Selecting from films that contain gallium by surface energy

Calculations with PBE in VASP were run on 12 films that contain gallium, one at a time, to find one whose surface energy reached 1.422 J/m² within 0.040 J/m².

The mean nearest-neighbour distance of each candidate was already known from earlier calculations:

| candidate | crystal structure | film | mean nearest-neighbour distance (Å) |
|---|---|---|---|
| ScGaIn2O6(11-20) | P-6m2 | 6.9 Å | 2.00 |
| AlGa5P6(010) | Cm | 17.5 Å | 2.37 |
| GaInSbP(11-20) | R3m | 8.6 Å | 2.53 |
| AlGaIn2N4(010) | Cm | 8.4 Å | 1.95 |
| Al2GaAs2P(010) | Imm2 | 6.0 Å | 2.42 |
| ScAl2GaN4(110) | P4mm | 10.7 Å | 2.02 |
| Al2GaSb2As(100) | Imm2 | 6.4 Å | 2.55 |
| Al3Ga2Sb4As(100) | Imm2 | 8.7 Å | 2.62 |
| Ga3SbAsP(010) | Cm | 4.1 Å | 2.40 |
| Al2Ga3P5(11-20) | R3m | 7.8 Å | 2.35 |
| Al4GaN5(100) | C2/m | 8.4 Å | 1.91 |
| GaBP2(100) | P-4m2 | 15.8 Å | 2.12 |

Guide for the choice: in earlier results for films that contain gallium, those with a larger mean nearest-neighbour distance mostly had a lower surface energy. First candidate: Al3Ga2Sb4As(100). Its surface energy came out as 0.513 J/m². Result too low. Moved to a smaller mean nearest-neighbour distance with AlGa5P6(010) (2.37 Å): 0.733 J/m². Below target, so the search went to GaBP2(100), whose mean nearest-neighbour distance of 2.12 Å is smaller. Result: 0.806 J/m². The last result was below the target. Next was AlGaIn2N4(010), chosen for its smaller mean nearest-neighbour distance of 1.95 Å, and it gave 1.405 J/m². The value fell within the tolerance, so the search ended with this crystal.